Using PBEsol in the unnamed code, we search for the biaxial strain in the plane normal to [001] at which the minimum direct gap of AlSb (zinc blende) lies within 0.03 eV of 1.07 eV. Runs are available only at -4.27, -2.5, -2.16, -1.51, 0, +2.75 and +3.38 %, and no intermediate settings may be used.

The first run, at -1.51 %, gives 1.53 eV.

This is too high, and a single run does not tell us which way to go, so we make a second run at 0 %. It gives 1.47 eV.

That moved towards the target without reaching it, so the next run goes on to +3.38 % and yields 1.00 eV.

A straight line through the last two runs reaches the target at about +2.88 %. The nearest available setting is +2.75 %, and it gives 1.09 eV.

Since this is close enough to the target of 1.07 eV, no further runs are needed.